**Determination of the biaxial strain in the (111) plane that sets the density of CoSi (P2_13)**

Target: a density of 6.69 g/cm³ for CoSi (P2_13), within 0.01 g/cm³. Parameter: biaxial strain in the (111) plane. Method: PBEsol in VASP 6.6.1. Permitted settings for the runs: 0, +0.8, +1.6 and +2.4 %.

Run 1 at 0 % gives 6.85 g/cm³. Stretching a crystal usually lowers its density, and the value so far is too high. The next run accordingly uses +0.8 % and yields 6.78 g/cm³.

A straight line through the last two points meets the target at about +1.83 %, so the next run is at +1.6 %, the nearest available setting. It gives 6.71 g/cm³. The target has not yet been reached in this direction, and +2.4 % is tried next. The result is 6.64 g/cm³. Of the available settings, +1.6 % and +2.4 % are neighbours whose results lie on either side of the target of 6.69 g/cm³, both outside the tolerance. +1.6 % gives the closest value, 6.71 g/cm³. The target would be reached at about +1.83 % on a straight line between the two results.